# Which pressure brings ZrTiSn2O6 (P4/mmm) to the desired mean nearest-neighbour distance

At which pressure does the mean nearest-neighbour distance of ZrTiSn2O6 (P4/mmm) reach 2.097 Å, within 0.002 Å? To answer this I ran calculations with PET-OMAD-S in UPET. Runs are possible only at the following settings: 0, 4, 8 and 12 GPa.

The first run, at 12 GPa, gave 2.086 Å.

With the result too low, I relied on the fact that pressure usually brings the atoms closer together. That points towards 8 GPa, which gave 2.098 Å.

With 2.098 Å at 8 GPa, the target of 2.097 Å is met, after two runs.

Interpolating between the runs, exactly 2.097 Å would be reached at about 8.33 GPa.